I search for the pressure at which the minimum direct gap of H15C14SO (P-1) comes to 0.855 eV, accepting a deviation of 0.010 eV. Each run is an MS0 calculation in VASP. I took the crystal structures from earlier relaxations with r2SCAN+D3(BJ). Runs are only possible at 0, 1, 2 and 4 GPa.

At 0 GPa I obtain 0.936 eV. Starting from the extreme setting gave a value that is too high, so I move inward to 1 GPa. The result is 0.854 eV. I am now within the tolerance of the target and stop after two runs.